Let's find the pressure at which the change in volume per atom of HfWMo2N4 (P3m1) hits -1.32 %, within 0.10 %. We use VASP with PBEsol for each run. The settings we can run are 2.5, 5, 7.5 and 10 GPa, and those are the only ones available to us.

First we try 10 GPa. The result is -2.65 %. Since the first run sat at one end of the range and its value was already too low, there is only one direction left to go. So we move to 5 GPa, which gives -1.38 %. This result is close enough to the target of -1.32 %, which ends the search.